The target is a volume per atom of 9.128 Å³, within 0.600 Å³, and the candidates are 16 crystals of space group I4/mmm. Calculations with PBEsol in VASP 6.6.1 are run for one candidate after another.

The search is guided by the mean atomic mass, which is known for each candidate and listed here.

| candidate | mean atomic mass (u) |
|---|---|
| Sc2BC2 | 25 |
| Pb5Se3S2 | 134 |
| RuMo2 | 98 |
| GaHg3 | 168 |
| CoPd2Si6 | 49 |
| SnPb4Se2S3 | 120 |
| Hf2Pb3O7 | 91 |
| Cs2HgF4 | 77 |
| Ni4Ir5 | 133 |
| BaLi2Se2 | 62 |
| LiHfGe | 86 |
| CaTa2Bi2O9 | 69 |
| V2Sn | 74 |
| Zr2Ni3Pb2O8 | 60 |
| NdAu2Si2 | 119 |
| Mg3Cu2O5 | 28 |

Earlier results for crystals of space group I4/mmm show that those with a higher mean atomic mass mostly have a larger volume per atom. The next candidate is chosen with this in mind.

1. Starting with Pb5Se3S2, the calculated volume per atom is 27.358 Å³.
2. To bring the value down, the next candidate should have a lower mean atomic mass. The choice is Mg3Cu2O5, at 28 u, which gives 9.228 Å³.

This value matches 9.128 Å³ within the tolerance, so this crystal is the one that was looked for.